The question is which pressure gives TiO2 (P4_2/mnm) a minimum direct gap of 3.19 eV, to within 0.01 eV. I answered it with G0W0@PBE calculations in VASP. The structures were relaxed with PBE beforehand. Runs are only available at 0, 3, 6 and 12 GPa.

The first run, at 6 GPa, gives 3.22 eV.

Too high. With one point the direction is unclear, so a second run at 12 GPa gives 3.27 eV.

Drawing a straight line through the last two results gives about 2.4 GPa. At 3 GPa, the closest setting, the result is 3.19 eV.

That is close enough, so the search stops after three runs.